Biaxial strain in the (0001) plane required for a given mean nearest-neighbour distance of TaMoS4 (P-6m2)

The target is a mean nearest-neighbour distance of 2.427 Å ± 0.001 Å for TaMoS4 (P-6m2). The biaxial strain in the (0001) plane is varied, and each setting is evaluated with PBE+D3(BJ) in GPAW. Calculations are available only at -2, -1, 0, +1 and +2 %.

At 0 %, the first calculation yielded 2.434 Å. It is known that stretching a crystal usually moves its atoms apart. Because the current value is too high, -1 % was chosen next, and it yielded 2.427 Å. The required value of 2.427 Å is reproduced within the tolerance. No further settings were tried.